At which biaxial strain in the (10-10) plane does the band gap of LuYAl2O6 (P-3m1) reach 4.206 eV, within 0.008 eV? This was determined with r2SCAN calculations in VASP 6.6.1. Only the settings -2, -1, 0, +1 and +2 % were accessible in the calculations.

The search begins at +2 %, where the result is 4.157 eV.

Here the opening run sat at a limit of the range and came out too low. The search therefore turns to the remaining side, where +1 % gives 4.205 eV.

With this value inside the tolerance, the search is complete.